The target was a volume per atom of 35.41 Å³ for HgTe (zinc blende), within 0.01 Å³, reached by varying the strain along [001] under uniaxial stress. The calculations used MACE-MPA-0+D3(BJ) in MACE. Runs were possible only at 0, +0.8, +1.6 and +2.4 %.

The first run, at +1.6 %, gave 35.51 Å³.

It is known that stretching a crystal usually gives it more volume. Because the current value was too high, 0 % was chosen next. It gave 35.42 Å³.

This was close enough to 35.41 Å³ to end the search. In total it took two runs.